Picking out one of the crystals of space group I4_1/amd by its effective electron mass

We search 11 crystals of space group I4_1/amd for an effective electron mass of 0.61 mₑ, within 0.08 mₑ, calculating one candidate at a time with PBE in VASP.

The next table collects the band gap for each candidate, as found in earlier calculations.

| candidate | band gap (eV) |
|---|---|
| CsReS4 | 1.17 |
| BaLi4N2 | 0.72 |
| CsReSe4 | 0.57 |
| ZnHgF4 | 1.57 |
| LuVO4 | 2.85 |
| TaBiSe4 | 2.48 |
| CsReO4 | 4.15 |
| TiO2 | 2.10 |
| BiNO4 | 2.53 |
| HfO2 | 4.44 |
| NaBiO2 | 1.07 |

Among crystals of space group I4_1/amd, a larger band gap mostly goes with a larger effective electron mass, according to earlier results. This guides our next pick. The first candidate is NaBiO2. It gives 0.27 mₑ. We need a higher value, so we choose ZnHgF4, with a larger band gap of 1.57 eV. Its result is 0.32 mₑ. The value is too low. Next comes TiO2, whose band gap of 2.10 eV is larger, and it gives 0.60 mₑ. This is the crystal we are looking for, so the search stops here.